Which of 8 crystals of space group I4/mcm has a mean nearest-neighbour distance of 2.189 Å, to within 0.040 Å? Candidates are calculated one after another with PBEsol+D3 in SIESTA 5.4.2. The mean atomic mass of each candidate is already known and is listed below.

```
candidate  mean atomic mass (u)
K3ZnH5                    20.86
CsPb2Br5                 118.35
CsPb2Cl5                  90.57
GaTlSe2                  108.01
AlTlSe2                   97.33
CsPb2I5                  147.73
RbPb2I5                  141.80
K3CdH5                    26.08
```

Among crystals of space group I4/mcm, earlier results indicate that a higher mean atomic mass mostly goes with a larger mean nearest-neighbour distance. The choice of candidates follows this trend.

For the first candidate, AlTlSe2, the calculation yields 2.619 Å. That is too high, so the next candidate has a lower mean atomic mass: K3CdH5, at 26.08 u. It gives 2.208 Å. The result is within the tolerance, and the search ends with this crystal.